Which strain along [100] under uniaxial stress gives the target band gap for Rb4SiO4 (P-1)

The question was at which strain along [100] under uniaxial stress the band gap of Rb4SiO4 (P-1) reached 2.435 eV, within 0.004 eV. I answered it with calculations using LDA in SIESTA 5.4.2. The geometries came from an earlier relaxation with r2SCAN. Only the settings -3, -2, -1 and 0 % were available for runs, so I could not check anything in between.

At -2 %, the first result was 2.480 eV.
This was too high. With only one result I could not tell which way to move, so the second run was at -1 %, giving 2.434 eV.
That matched the target of 2.435 eV within the tolerance, so I stopped.
If one interpolates between the runs, 2.435 eV exactly would fall at about -1.02 %.